### Screening crystals that contain zinc for a chosen volume per atom

Which of 15 crystals that contain zinc has a volume per atom of 25.9 Å³, within 0.7 Å³? The volume per atom is computed one candidate at a time with r2SCAN+rVV10 in the unnamed code.

Candidates and their known mean atomic mass:

```
candidate             mean atomic mass (u)
ZnPb2Br6 (I4/mmm)                      107
ZnSnO2 (P4/nmm)                         54
MgZnCd2S2O2 (Amm2)                      51
Zn2TeSe (P3m1)                          84
ZnGeSn2O4 (Pm)                          55
MgZn2Te3 (P3m1)                         90
Zn5CdTe3Se3 (P3m1)                      88
Zn5TeSe3S (Imm2)                        72
Mg2Zn3CdSe3S3 (P31m)                    58
ZnPb2F6 (I4/mmm)                        66
Mg3ZnO4 (P4/mmm)                        25
MgZn3O4 (P3m1)                          36
ZnH6C2 (P2_1/c)                         11
ZnPbO3 (R-3)                            64
Y2ZnNiO6 (R-3)                          40
```

Going by past results for crystals that contain zinc, those with a higher mean atomic mass mostly show a larger volume per atom, and the candidate is chosen accordingly.

1. I started with ZnGeSn2O4. Its volume per atom comes out as 16.1 Å³.
2. As the value fell short of the target, MgZn2Te3, whose mean atomic mass is higher at 90 u, was calculated next and gave 29.8 Å³.
3. A linear estimate from the last two points gives a mean atomic mass of about 80 u. Zn2TeSe (84 u) is nearest and gives 25.3 Å³.

This crystal fits, so the search stops.